We calculate the defect formation energy of 10 point defects in crystals that contain nitrogen with PBEsol in the unnamed code, one candidate at a time, until one comes within 0.2 eV of 1.3 eV. For reference, the candidates and their outward shifts of the neighbours from earlier calculations are:

```
candidate   crystal structure                                                    defect  mean outward shift of neighbours (Å)
AlW2N                P6_3/mmc                        W-on-Al antisite, cell of 32 atoms                                 0.002
TiTaCN                    R3m                              Ti vacancy, cell of 27 atoms                                 0.064
Zr3TiNb2N6                 Cm                Zr vacancy (site 3 of 3), cell of 23 atoms                                 0.066
Ti3NbCN3                  R3m                Ti vacancy (site 3 of 3), cell of 31 atoms                                 0.079
Hf3CN2                   Immm                               C vacancy, cell of 29 atoms                                 0.072
YScAlGaN4                  Pm  N vacancy (next to 2 Ga, 1 Sc and 1 Y), cell of 31 atoms                                -0.006
ScAlN2                 P4/mmm                              Sc vacancy, cell of 63 atoms                                 0.051
Ti5Ge3N              P6_3/mcm                        N-on-Ge antisite, cell of 36 atoms                                -0.069
Hf2CN                   P-3m1                              Hf vacancy, cell of 35 atoms                                 0.107
YSc2In2N5                C2/m  N vacancy (next to 3 In, 1 Sc and 2 Y), cell of 29 atoms                                 0.018
```

In earlier results for point defects in crystals that contain nitrogen, the defect formation energy was mostly higher where the outward shift of the neighbours was larger. We use that to pick the next candidate. First up is the Hf vacancy in Hf2CN. The calculation gives a defect formation energy of 6.5 eV. The result is above the target. Next is the W-on-Al antisite in AlW2N, whose outward shift of the neighbours is smaller at 0.002 Å, and it comes out at 1.2 eV. This is the crystal we were looking for, and the search ends here.